Si3Ge3N8 (Pm): finding the biaxial strain in the (001) plane that gives the wanted mean nearest-neighbour distance

Here we look for a biaxial strain in the (001) plane that brings the mean nearest-neighbour distance of Si3Ge3N8 (Pm) to 1.7683 Å. The tolerance is 0.0004 Å. The runs use PBE in VASP. Keep the available settings in mind. They are -0.5, 0, +0.5 and +1 %, and nothing in between.

Our first setting is 0 %. It gives 1.7714 Å.

With the value too high, we look to what we know: stretching a crystal usually moves its atoms apart. This points to -0.5 %, which gives 1.7686 Å.

That is within the tolerance, so the search stops here.